# Biaxial strain in the (0001) plane as a means to set the mean nearest-neighbour distance of MgH2O2 (P-3m1)

PBE+D3(BJ) calculations with GPAW locate the biaxial strain in the (0001) plane giving MgH2O2 (P-3m1) a mean nearest-neighbour distance of 1.205 Å (tolerance 0.001 Å). Calculations are available only at 0, +1, +2 and +3 %.

At 0 %, the result is 1.197 Å.

The current value is too low, and stretching a crystal usually moves its atoms apart. The search therefore moves to +2 %, with 1.202 Å.

The linear estimate is about +3.2 %. Its nearest available setting, +3 %, returns 1.205 Å.

This satisfies the tolerance, and the search is complete after three runs.

Runs are summarized below in the sequence in which they were carried out.

```
strain (%)  mean nearest-neighbour distance (Å)
0                                         1.197
2                                         1.202
3                                         1.205
```